On the pressure required for a given volume per atom in SiGe2 (C2/m)

The question addressed here is what pressure gives SiGe2 (C2/m) a volume per atom of 20.5 Å³, allowing a deviation of 0.1 Å³. It is answered by calculations with PBE in VASP 6.6.1. The available settings are limited to 0, 2, 4 and 8 GPa.

The value obtained at 0 GPa, the starting point, is 22.5 Å³. The result up to this point is too high. Given that pressure lowers the volume per atom, the setting 2 GPa is taken next, and it gives 21.9 Å³. According to a straight line through the last two values, the target should be met at roughly 6.7 GPa. The run at 8 GPa, the nearest setting available, gives 20.5 Å³. This agrees with the target of 20.5 Å³ within the tolerance, and the search ends after three runs.